Runs at different values of the biaxial strain in its plane were performed with optB86b-vdW in VASP in order to bring the band gap of In3Se2S (single layer) to 1.286 eV, within 0.010 eV. The geometries were not relaxed in these calculations but had been optimized earlier with r2SCAN. The settings accessible to the calculations are restricted to 0, +0.5, +1 and +1.5 %.

A first run at 0 % gives 1.535 eV.

With the first run placed at the extreme setting and its value too high, all remaining candidates lay on one side. Of these, +1 % was calculated next and yielded 1.370 eV.

A linear estimate from the last two runs places the target at about +1.51 %. The calculation is therefore performed at +1.5 %, the closest available setting, and yields 1.287 eV.

This is within the tolerance of the target, 1.286 eV, and the search was ended after three runs.